### Pressure required for a target minimum direct gap in AlGaIn2N4 (P3m1)

Task: find the pressure at which the minimum direct gap of AlGaIn2N4 (P3m1) reaches 0.697 eV, within 0.010 eV. Calculations with PBEsol in Quantum ESPRESSO answer this. The calculations used structures previously relaxed with PBE. Calculations can be set up at 0, 3, 6, 9 and 12 GPa and at no other settings.

Run 1 is at 0 GPa: 0.523 eV. The opening run at the end of the available range fell short of the target. With one side excluded, 3 GPa is tried next. It gives 0.589 eV. A straight-line estimate gives about 7.9 GPa. The nearest setting, 9 GPa, yields 0.702 eV. The result lies within the tolerance, and no further runs are needed.

All runs are collected in the following table in the order of execution.

```json
[
  {"pressure (GPa)": 0, "minimum direct gap (eV)": 0.523},
  {"pressure (GPa)": 3, "minimum direct gap (eV)": 0.589},
  {"pressure (GPa)": 9, "minimum direct gap (eV)": 0.702}
]
```